Among 13 crystals of four elements, the task is to find one with a transverse speed of sound of 2.46 km/s, within 0.10 km/s. Candidates were run with PET-MAD-S 1.6 in UPET, one by one. For reference, here is the mean nearest-neighbour distance of every candidate, taken from previous calculations.

```
candidate          mean nearest-neighbour distance (Å)
AlInB2P4 (Amm2)                                  2.143
Li2TaNbO6 (R3)                                   1.943
TiW2Si5Ge (I4mm)                                 2.615
TaMoSiC (R3m)                                    2.270
HfNbCN (P3m1)                                    2.241
Mg2ZnSeS2 (Cm)                                   2.402
ZrNbRuC (P-6m2)                                  2.367
Cs3RbBa4I12 (Pm)                                 3.530
HfTi5C3N3 (Cm)                                   2.125
In6SbAs3N2 (P3m1)                                2.414
Al3GaIn2P6 (Cm)                                  2.396
Sc5ZrVTe2 (Amm2)                                 2.863
Cs2Rb2PBr (R-3m)                                 3.482
```

Earlier results for crystals of four elements show that those with a larger mean nearest-neighbour distance mostly have a lower transverse speed of sound. This guides the choice of the next candidate.

First in line is Al3GaIn2P6. Its transverse speed of sound is 3.37 km/s. Above the target, so the search turns to a larger mean nearest-neighbour distance. For Sc5ZrVTe2, with a mean nearest-neighbour distance of 2.863 Å, the result is 2.65 km/s. Since the value is too high, the next candidate should have a larger mean nearest-neighbour distance. That is Cs2Rb2PBr, at 3.482 Å, and it yields 1.10 km/s. No match found. The guiding rule and the data gathered point to a mean nearest-neighbour distance from 2.863 Å to 3.482 Å, and none of the remaining candidates has one in that interval. Closest so far: Sc5ZrVTe2, with 2.65 km/s.